**Search over pressure for a set density of Ti3Cu5Mo2 (P3m1)**

The task is to find the pressure for which the density of Ti3Cu5Mo2 (P3m1) equals 7.7 g/cm³, allowing 0.1 g/cm³. Runs are done with r2SCAN in VASP. Only 0, 5, 10 and 15 GPa can be run, and nothing else is available.

Run 1, at 10 GPa, gives 8.1 g/cm³.
As the value is too high and pressure raises the density, the search moves to 5 GPa. This gives 7.9 g/cm³.
The last two runs, joined by a straight line, meet the target at roughly 0.0 GPa. Using 0 GPa, the nearest available, gives 7.7 g/cm³.
This is close enough to 7.7 g/cm³, so the search ends here, after three runs.